The minimum direct gap of HfGeO4 (I4_1/a) is calculated at several values of biaxial strain in the (001) plane with PBEsol in VASP 6.6.1, until it reaches 4.606 eV to within 0.030 eV. The settings open to calculation are limited to -3, -1.5, 0, +1.5 and +3 %.

A first run at 0 % yields 4.329 eV. This is too low, and a single run does not show which way to move, so a second run is made at -1.5 %. It gives 4.508 eV. A linear estimate from the last two runs puts the target at roughly -2.3 %. The closest setting available is -3 %, and it gives 4.661 eV. No setting meets the tolerance. The target of 4.606 eV lies between the results for the neighbouring settings -3 % and -1.5 %, but neither is close enough. The nearer is -3 %, with 4.661 eV, and a straight line between the two results reaches the target at about -2.5 %.